Target: substitution energy of 0.11 eV, within 0.01 eV, among 8 selenium-doped crystals that contain sulfur. Method PBEsol, program GPAW, one candidate per run.

The table below lists the distance to the site's neighbours for each candidate, as obtained in earlier calculations.

<table>
<tr><th>candidate</th><th>crystal structure</th><th>defect</th><th>mean distance to neighbours (Å)</th></tr>
<tr><td>CdS</td><td>zinc blende</td><td>Se-doped, cell of 32 atoms</td><td>2.612</td></tr>
<tr><td>ZrSn3S8</td><td>R-3m</td><td>Se-doped, cell of 24 atoms</td><td>2.672</td></tr>
<tr><td>Sn2TeS</td><td>R-3m</td><td>Se-doped, cell of 28 atoms</td><td>2.964</td></tr>
<tr><td>GeBi2Te2S2</td><td>–</td><td>Se-doped, sheet, cell of 28 atoms</td><td>3.023</td></tr>
<tr><td>CuCSN</td><td>P6_3mc</td><td>Se-doped, cell of 32 atoms</td><td>1.709</td></tr>
<tr><td>MgZnCdS3</td><td>P3m1</td><td>Se-doped, cell of 24 atoms</td><td>2.667</td></tr>
<tr><td>ZnHgS2</td><td>Cm</td><td>Se-doped, cell of 36 atoms</td><td>2.516</td></tr>
<tr><td>As2S3</td><td>–</td><td>Se-doped, sheet, cell of 20 atoms</td><td>2.418</td></tr>
</table>

For selenium-doped crystals that contain sulfur, a larger distance to the site's neighbours has mostly been found together with a lower substitution energy in earlier results. The next candidate was selected on this basis. The first candidate is Se-doped As2S3. Its substitution energy comes out as 0.15 eV. This is too high, so a crystal with a larger distance to the site's neighbours is taken next: Se-doped ZnHgS2, with 2.516 Å. It gives 0.11 eV. This crystal is the one sought, and the search ends here.